Which pressure gives W4MoN5 (Cm) a mean nearest-neighbour distance of 2.172 Å within 0.001 Å? Calculations with PBE in VASP 6.6.1 answer this. No settings other than 0, 4, 8 and 12 GPa can be run.

The search begins at 12 GPa, with a result of 2.161 Å.

The value so far is too low. Since pressure usually brings the atoms closer together, the next run uses 4 GPa, which gives 2.172 Å.

This meets the target within the tolerance, which ends the search.